Adjusting the strain along the line at right angles to a shortest lattice vector under uniaxial stress to obtain a chosen band gap for MnCdCl4 (single layer)

Using VASP 6.6.1 with PBE+U, runs at several settings were made to find the strain along the line at right angles to a shortest lattice vector under uniaxial stress at which the band gap of MnCdCl4 (single layer) is 3.625 eV, within 0.008 eV. All calculations were done on structures that had previously been relaxed with PBEsol. Only the settings -2, -1, 0, +1 and +2 % were available for the runs.

At -2 %, the first calculation gives 3.746 eV.

Run one used an end setting and came out too high. That leaves settings on one side only. Next is -1 %, which gives 3.707 eV.

A linear estimate from the last two runs puts the target near +1.1 %, so I chose the nearest available setting, +1 %, where the result is 3.622 eV.

This is close enough to the target of 3.625 eV, so the search ended after three runs.